# Share of Ge replaced by Si as a control on the Young's modulus of Ge (diamond)

The aim is to find the share of Ge replaced by Si at which Ge (diamond) attains a Young's modulus of 121.53 GPa, to within 1.00 GPa. Calculations with PBE in GPAW 26.7.0 provide the answer. Only the settings 25, 62.5, 87.5 and 100 % enter the calculations, so the answer must come from among them.

A first run at 87.5 % returns 146.41 GPa. The value lies above the target. One run alone does not reveal the direction, so we try 100 % next and obtain 151.10 GPa. A linear estimate places the target at about 21 %. Taking the nearest available setting, 25 %, we obtain 121.90 GPa. This is within the tolerance of the target value, so the search ends.

All of these runs appear in the following table, in the order in which they were carried out.

```
share replaced (%),Young's modulus (GPa)
87.5,146.41
100,151.10
25,121.90
```